Elastic constant C44 among crystals of space group R-3m that contain nitrogen

Among 11 crystals of space group R-3m that contain nitrogen, the target is an elastic constant C44 of 158.02 GPa to within 5.00 GPa. Calculations use MACE-MPA-0+D3(BJ) in MACE and treat one candidate at a time. The table below lists the formation energy of every candidate, taken from earlier calculations.

```
candidate,formation energy (eV/atom)
Sc4GaN5,-1.7367
NaN3,-0.2677
YAl2CNO,-1.6602
Hf5SiN8,-1.5633
Y2AlIn2N5,-0.8755
SiGe5N8,-0.3107
Li7Ag2N3,-0.3368
Al2AsCNO,-0.7601
YScAl2N4,-1.5522
ScInN2,-0.9657
Sc4AlN5,-1.9448
```

For crystals of space group R-3m that contain nitrogen, earlier results indicate that the elastic constant C44 is mostly lower where the formation energy is higher. The choice of candidates follows this trend.

The search begins with Hf5SiN8, which gives 78.52 GPa.

That is too low, so a crystal with a lower formation energy comes next: Sc4AlN5, with a formation energy of -1.9448 eV/atom. It gives 155.75 GPa.

This is the crystal the search was looking for.